The aim is to find the thickness of a film with (100) faces at which the surface energy of Mg4ZnO5 (C2/m) equals 3.252 J/m² to within 0.007 J/m². I use MACE-MPA-0+D3(BJ) calculations carried out with MACE 0.3.16. For this question I was limited to 4.3, 8.6, 12.9 and 17.2 Å.

The initial run at 12.9 Å gives a value of 3.193 J/m². The value so far falls short of the target. To find the right direction, I make a second run at 8.6 Å and find 3.251 J/m². This matches the target of 3.252 J/m² within the tolerance, so I stopped the search after two runs.